The task is to find, among 9 crystals that contain zirconium, a crystal whose mean nearest-neighbour distance is 2.0664 Å, with a tolerance of 0.0090 Å. Each candidate is calculated in turn using PBEsol+U in Quantum ESPRESSO 7.5. The candidates, with their known mean atomic mass, are listed in the following table.

\begin{tabular}{lrr}
\hline
candidate & structure & mean atomic mass (u) \\
\hline
Zr3HfO8 & P-43m & 48 \\
ZrSiO4 & F-43m & 31 \\
ZrTiPb2O6 & P4mm & 65 \\
ZrSiO4 & Cmmm & 31 \\
ZrTiO4 & Cmmm & 34 \\
ZrO2 & P4\_2/nmc & 41 \\
ZrTiO4 & I-4m2 & 34 \\
Zr3TiO8 & P-43m & 37 \\
Zr3SiO8 & P-43m & 36 \\
\hline
\end{tabular}

Since earlier results for crystals that contain zirconium show the mean nearest-neighbour distance mostly to be larger when the mean atomic mass is higher, the candidates are chosen with this in mind. For the first candidate, Zr3SiO8, the mean nearest-neighbour distance comes out at 1.9000 Å. Since the value falls short of the target, the next candidate should have a higher mean atomic mass. This is Zr3HfO8, at 48 u, which yields 2.0790 Å. The result is above the target. We therefore move to a lower mean atomic mass and take ZrO2 (41 u), which gives 2.0736 Å. That matches the target, 2.0664 Å, and the search ends here.